## Exercise: screening crystals that contain aluminium for a chosen formation energy

I look among 14 crystals that contain aluminium for one with a formation energy of -0.9152 eV/atom, within 0.0900 eV/atom. Each candidate is calculated separately with PBEsol in VASP.

For each candidate, the volume per atom is known from earlier work, and I collect the values in the following table.

| candidate | volume per atom (Å³) |
|---|---|
| Zr3Ta2Al (R32) | 19.5 |
| Al8Co3Cu3Rh2 (Pmm2) | 12.3 |
| AlGa2Au3O6 (C2/m) | 11.7 |
| Al2SnPbO6 (R32) | 10.6 |
| Al2GaIn9N12 (P31m) | 14.3 |
| Al2Ga2As3P (P-4m2) | 22.2 |
| AlIn4Sb4P (P4mm) | 25.8 |
| ScAlP2 (P4/mmm) | 17.3 |
| Mn3Al5CdCu3 (P4mm) | 13.2 |
| Al4Bi2SbAs (P-42m) | 28.8 |
| RbKAlAgF6 (F-43m) | 14.9 |
| Al3Ga3InP7 (Cm) | 20.9 |
| Al3InAs4 (Amm2) | 24.1 |
| NbAlN2 (P3m1) | 11.9 |

For crystals that contain aluminium, a larger volume per atom has mostly gone with a higher formation energy in earlier results, and this guides my choice.

1. Starting with Mn3Al5CdCu3, I find -0.1703 eV/atom.
2. I need a lower value, so I go to a crystal with a smaller volume per atom. For Al2SnPbO6, with 10.6 Å³, I get -2.1021 eV/atom.
3. I draw a straight line through the last two points and read off a volume per atom of about 12.2 Å³. Among those left, Al8Co3Cu3Rh2 (12.3 Å³) is nearest, and I get -0.5922 eV/atom.
4. From a linear estimate through the last two results, I expect the target near a volume per atom of 11.9 Å³. The closest remaining candidate is NbAlN2, at 11.9 Å³. It yields -1.0016 eV/atom.

This is the crystal I was after, which ends the search.